## Finding the thickness of a film with (11-20) faces at which GaAlN2 (R3m) reaches a chosen electron affinity

Suppose we need GaAlN2 (R3m) with an electron affinity of 3.59 eV, within 0.02 eV. Which thickness of a film with (11-20) faces achieves this? Calculations with HSEsol in the unnamed plane-wave code will tell. All geometries come from an earlier relaxation with PBEsol. Calculations are available only at the following settings: 4.7, 6.3, 7.8 and 9.4 Å.

A first calculation at 6.3 Å returns 3.34 eV. One run cannot show whether to increase or decrease the setting, and the value is too low. At 7.8 Å we obtain 3.29 eV.

The value moved away from the target. Going to the other side, to 4.7 Å, yields 3.58 eV. This is within the tolerance, so the search ends.